# Searching crystals of space group P1 for a target formation energy

The target is a formation energy of -0.2987 eV/atom, with a tolerance of 0.0700 eV/atom. We compute candidates from 8 crystals of space group P1 one after the other, using PBEsol in Quantum ESPRESSO.

For each candidate, the mean nearest-neighbour distance is known from earlier calculations. The table lists these values.

| candidate | mean nearest-neighbour distance (Å) |
|---|---|
| PtSi3P2 | 2.287 |
| HfSiGeO6 | 1.698 |
| SiGeN2O | 1.707 |
| Ru3OsGeSn3 | 2.558 |
| Ge3Se4O2 | 2.054 |
| Si3Ge5SnPb | 2.455 |
| In8SbAs4PN2 | 2.402 |
| K8TiPbO8 | 2.252 |

The choice follows a trend seen in earlier results for crystals of space group P1. Those with a larger mean nearest-neighbour distance mostly also have a higher formation energy.

1. We begin with Si3Ge5SnPb and find 0.0983 eV/atom.
2. The result lies above the target. We move to a smaller mean nearest-neighbour distance and choose PtSi3P2 (2.287 Å), which yields -0.4628 eV/atom.
3. A straight line through the two latest results points to a mean nearest-neighbour distance near 2.336 Å. Of the candidates left, In8SbAs4PN2 (2.402 Å) fits best. It gives 0.0195 eV/atom.

After three runs, we stop the search. Judging from the results and the rule that guides the search, the wanted crystal has a mean nearest-neighbour distance between 2.287 Å and 2.402 Å. No remaining candidate has a mean nearest-neighbour distance in this interval. Of the computed crystals, PtSi3P2 comes closest, with -0.4628 eV/atom.